The task for MgSc2GeO6 (P2_1/c) is to find the pressure that brings its lattice parameter a to 4.968 Å, within 0.006 Å, using PBEsol calculations in VASP. Only 0, 5, 10 and 15 GPa are available as settings for the runs.

A first run is made at 0 GPa and gives 5.009 Å.

With the value too high and the fact that pressure usually shortens the lattice parameters, 5 GPa is the next setting to run. It yields 4.970 Å. This meets the tolerance. Search finished.